The aim was to find which of 9 crystals of the CsCl type that contain nickel had an elastic constant C11 of 142 GPa, within 3 GPa. The elastic constant C11 was calculated for one candidate at a time with MACE-MPA-0 in MACE 0.3.16. Earlier calculations had already given the mean nearest-neighbour distance of every candidate. These values are listed below.

| candidate | mean nearest-neighbour distance (Å) |
|---|---|
| TiNi | 2.612 |
| AlNi | 2.498 |
| GaNi | 2.527 |
| ZnNi | 2.503 |
| MnNi | 2.541 |
| BeNi | 2.268 |
| NiGe | 2.576 |
| NiSi | 2.436 |
| InNi | 2.726 |

Earlier results for crystals of the CsCl type that contain nickel showed that those with a larger mean nearest-neighbour distance mostly had a lower elastic constant C11. This guided the choice of candidates. For GaNi, the first candidate, the elastic constant C11 came out as 168 GPa. The value was above the target. A larger mean nearest-neighbour distance was needed, and TiNi, at 2.612 Å, gave 147 GPa. The result was too high. Next came InNi, with a larger mean nearest-neighbour distance of 2.726 Å, which gave 142 GPa. The search closed with InNi, whose value of 142 GPa met the target of 142 GPa.